At what biaxial strain in the (0001) plane does GaInSbP (P3m1) arrive at a strain normal to the plane of -0.6 %, give or take 0.1 %? The search below answers this with PBE calculations in the unnamed plane-wave code. Because runs can only be performed at -2, -1, +1 and +2 %, the question comes down to choosing among these settings.

Starting at -1 %, the calculation returns 0.5 %.
It is known that a crystal that is stretched in a plane usually gets thinner across it. Since the value found so far is too high, the search shifts accordingly to +2 %, where the result is -0.9 %.
A straight line through the last two runs reaches the target at about +1.4 %. The nearest available setting is +1 %, which gives -0.4 %.
Settings +1 % and +2 % sit next to each other in the available range, and the target of -0.6 % falls between their results. Neither is close enough to count, however. The best that can be offered is +1 %, which gives -0.4 %, together with a linear estimate of about +1.4 % for where the target would be reached.